### Which share of Cu replaced by Au gives YCu (CsCl type) the wanted entropy at 298 K

Using UPET with PET-OMAD-S, runs for YCu (CsCl type) at different values of share of Cu replaced by Au are made until the entropy at 298 K comes within 0.4 J/(K·mol of atoms) of 45.2 J/(K·mol of atoms). We can run at 0, 33.3, 66.7 and 100 %, with nothing in between.

At 100 %, the first calculation returns 50.4 J/(K·mol of atoms). With the starting run at the edge of the range and its value too high, all remaining candidates lie on one side. Result for 33.3 %: 45.3 J/(K·mol of atoms). This meets the tolerance. Search finished.